## Which of the films with (11-20) faces has the wanted surface energy

The target is a surface energy of 0.87 J/m², within 0.06 J/m². There are 12 films with (11-20) faces to choose from. Each is calculated in turn with MACE-MPA-0+D3(BJ) in MACE 0.3.16.

Earlier calculations report the mean nearest-neighbour distance for all candidates. The values are collected in the following table.

| candidate | crystal structure | film | mean nearest-neighbour distance (Å) |
|---|---|---|---|
| Al3InSb3As(11-20) | R3m | 17.3 Å | 2.5761 |
| MgZnSeS(11-20) | P3m1 | 10.1 Å | 2.3798 |
| MgAlInO4(11-20) | R3m | 6.6 Å | 1.9181 |
| YScInN3(11-20) | P3m1 | 6.6 Å | 2.1532 |
| In5Sb2AsP2(11-20) | R3m | 6.5 Å | 2.6178 |
| Al2PN(11-20) | P3m1 | 5.2 Å | 1.9622 |
| MgS2(11-20) | R-3m | 3.9 Å | 2.2363 |
| LiNbO3(11-20) | R3c | 7.7 Å | 1.9005 |
| MgBeO2(11-20) | P3m1 | 9.1 Å | 1.6814 |
| ScAlN2(11-20) | R-3m | 7.6 Å | 2.0150 |
| LiTaO3(11-20) | R3c | 10.4 Å | 1.9022 |
| Al2InP2N(11-20) | P3m1 | 5.6 Å | 2.1565 |

Among films with (11-20) faces, a larger mean nearest-neighbour distance mostly goes with a lower surface energy. This follows from earlier results and guides the search.

MgAlInO4(11-20) is the first candidate. It gives 1.40 J/m².

Since the value is too high, we move to a larger mean nearest-neighbour distance. The candidate is YScInN3(11-20) (2.1532 Å), which gives 2.14 J/m².

The result for YScInN3(11-20) moved away from the target, against the rule of thumb. So the mean nearest-neighbour distance is not all that counts. The search goes on. Since the value is too high, we move to a larger mean nearest-neighbour distance. The candidate is In5Sb2AsP2(11-20) (2.6178 Å), which gives 0.61 J/m².

The last two results, on a straight line, put the target near 2.5388 Å in mean nearest-neighbour distance. The nearest remaining candidate, Al3InSb3As(11-20) (2.5761 Å), gives 0.89 J/m².

The value fits the target within the tolerance. The search ends after four runs.